# Mean nearest-neighbour distance of SiC (P6_3mc) as a function of pressure

Calculations with Tersoff in LAMMPS 22 Jul 2025 were run to find the pressure that brings the mean nearest-neighbour distance of SiC (P6_3mc) to 1.840 Å, within 0.002 Å. At present, runs can be set up at 0, 4, 8 and 12 GPa only.

Starting at 0 GPa, the calculation yields 1.871 Å. So far the value is too high. Since pressure usually brings the atoms closer together, the next setting lies on the side that corrects this, and 8 GPa gives 1.850 Å. A straight line through the last two runs reaches the target at about 11.8 GPa. The nearest available setting is 12 GPa, which gives 1.841 Å. That is close enough to 1.840 Å, so the search stops after three runs.

In the table that follows, each run is given in the order in which it was performed.

```
pressure (GPa)  mean nearest-neighbour distance (Å)
0                                             1.871
8                                             1.850
12                                            1.841
```